**Worked exercise: finding the pressure that gives AuCl3 (P2_1/c) a chosen change in volume per atom**

The task is to find the pressure that brings the change in volume per atom of AuCl3 (P2_1/c) to -6.97 %, within 0.40 %. Each run is a calculation with rev-vdW-DF2 in Quantum ESPRESSO 7.5. The calculations are limited to the settings 0.5, 1, 1.5 and 2 GPa.

Start with a run at 2 GPa. This gives -11.04 %. A first result below the target at the outermost setting leaves only one direction open. The search therefore turns to 1.5 GPa and finds -9.05 %.

A straight line through the last two runs reaches the target at about 0.98 GPa. The nearest available setting is 1 GPa. It gives -6.80 %. This lies within the tolerance, so we are done.

The table that follows repeats each run described above. The runs are given in the order in which they were made.

```
pressure (GPa)  change in volume (%)
2                             -11.04
1.5                            -9.05
1                              -6.80
```